The task is to find, among 9 crystals that contain tellurium, one with a transverse speed of sound of 1.386 km/s ± 0.070 km/s. The candidates are calculated one after another with MACE-MPA-0 in MACE.

Earlier calculations give the following values of mean nearest-neighbour distance for the candidates.

<table>
<tr><th>candidate</th><th>structure</th><th>mean nearest-neighbour distance (Å)</th></tr>
<tr><td>Co2CuTe4</td><td>spinel</td><td>2.558</td></tr>
<tr><td>Li2Ga2TeS3</td><td>C2</td><td>2.389</td></tr>
<tr><td>GaTlTeSe</td><td>C2</td><td>2.718</td></tr>
<tr><td>ZrHfTeSO2</td><td>P2_1</td><td>2.298</td></tr>
<tr><td>Al2TeC</td><td>I-42d</td><td>2.182</td></tr>
<tr><td>Al2CuAgTe4</td><td>I-42m</td><td>2.645</td></tr>
<tr><td>Hg4Te2SeS</td><td>P3m1</td><td>2.740</td></tr>
<tr><td>FeNi2TeO6</td><td>R3</td><td>2.000</td></tr>
<tr><td>FeTeS</td><td>P2_1/c</td><td>2.368</td></tr>
</table>

For crystals that contain tellurium, earlier results suggest that a larger mean nearest-neighbour distance usually comes with a lower transverse speed of sound, so the choice follows that trend.

The first candidate is Co2CuTe4. Its transverse speed of sound comes out as 2.026 km/s. A candidate with a larger mean nearest-neighbour distance should bring the value down. The next one is Hg4Te2SeS, whose mean nearest-neighbour distance is 2.740 Å, and it gives 1.368 km/s. With a result this close to 1.386 km/s, this crystal is the one looked for, and the search is complete.